Which of 16 films with (100) faces has a work function of 4.418 eV, within 0.100 eV? We calculate the work function one candidate at a time with LDA in SIESTA 5.4.2.

For each candidate, the mean nearest-neighbour distance from earlier calculations is as follows.

| candidate | crystal structure | film | mean nearest-neighbour distance (Å) |
|---|---|---|---|
| RuO2(100) | – | 9 Å, O at the surface | 1.905 |
| NiPtSi2(100) | Pmn2_1 | 3.5 Å | 2.249 |
| TiGaSb(100) | Fdd2 | 5.3 Å | 2.588 |
| HfNi4W(100) | – | 8 Å, Ni at the surface | 2.474 |
| LiAl3(100) | – | 10 Å, Al at the surface | 2.784 |
| VO2(100) | rutile | 9.1 Å | 1.820 |
| NiAs2(100) | Pnnm | 9.5 Å | 2.271 |
| Zr9Si4As2(100) | – | 11 Å, As at the surface | 2.653 |
| Sc2Ni2Sn(100) | P4/mbm | 10.5 Å | 2.527 |
| TiNbNi2Si4(100) | – | 8 Å, Nb at the surface | 2.370 |
| IrRuO4(100) | P-42_1m | 8.9 Å | 1.916 |
| Ba2Ca3N10(100) | – | 9 Å, Ba at the surface | 1.624 |
| WO2(100) | rutile | 4.9 Å | 1.927 |
| Co2PdRe3B3(100) | – | 8 Å, Pd at the surface | 2.133 |
| Y3Au2(100) | P4/mbm | 8.0 Å | 2.871 |
| BaNiAgP2(100) | I-4m2 | 6.2 Å | 2.438 |

Earlier results for films with (100) faces show that those with a larger mean nearest-neighbour distance mostly have a smaller work function, which helps choose where to look next.

Our first calculation is for Co2PdRe3B3(100) and gives 5.392 eV.

The value lies above the target, and TiNbNi2Si4(100), whose mean nearest-neighbour distance of 2.370 Å is larger, is tried next. The result is 4.466 eV.

So this is the one, and no further candidates need checking.